The question is at which biaxial strain in its plane the ionisation energy of Bi2Te2Se (single layer) reaches 5.51 eV, within 0.02 eV. Calculations with HSE06@PBE in GPAW 26.7.0 answer it. The geometries come from a prior relaxation with PBEsol. Runs are possible only at the following settings: -2, -1, 0, +1 and +2 %.

The search starts at 0 %. The result is 5.63 eV. This is above the target. A second point is needed to see the trend. It is taken at -2 % and gives 5.38 eV. By a straight line through the last two points, the target lies near -1.0 %. -1 % is the nearest setting available. It yields 5.51 eV. The tolerance is met. The search concludes with three runs in total.